Search over pressure for the density of GaBN2 (R3m)

At which pressure does GaBN2 (R3m) have a density of 5.117 g/cm³? Tolerance 0.020 g/cm³. Runs use MS2 in GPAW 26.7.0. The available settings are 0, 5, 10 and 20 GPa. Nothing in between can be run.

At 10 GPa the value is 5.308 g/cm³. So far the value is too high. We know that pressure raises the density. That points to 5 GPa, which gives 5.214 g/cm³. From a straight line through the last two results: about -0.2 GPa. Nearest setting, 0 GPa, gives 5.114 g/cm³. That is within the tolerance. We stop here.